Which biaxial strain in the (110) plane brings the volume per atom of OsO2 (rutile) to 10.297 Å³, within 0.030 Å³? Calculations with PBEsol in the unnamed code can answer this. The available settings are limited to -4.5, -3, -1.5 and 0 %, so the answer has to be taken from among these.

At −3 %, the calculation gives 10.061 Å³.

At this point the result is too low. It is known that stretching a crystal usually gives it more volume, so the search moves to −1.5 %. This gives 10.286 Å³.

That is close enough to the target of 10.297 Å³, and the search concludes after two runs.